At which thickness of a film with (010) faces does the mean nearest-neighbour distance of OsP2 (Pnnm) reach 2.2469 Å, within 0.0007 Å? We answer this with PBEsol calculations in VASP. We can only run the calculation at 5.9, 8.8, 11.8 and 14.7 Å. No other settings are available.

The first run, at 5.9 Å, gives 2.2411 Å. We started at an extreme setting. The value there is too low. This leaves settings on one side only. Next comes 11.8 Å, with a result of 2.2508 Å. The target lies between the results at 5.9 Å and 11.8 Å. So we try 8.8 Å, which lies between them. It gives 2.2467 Å. It is within the tolerance. So three runs were enough to reach the target.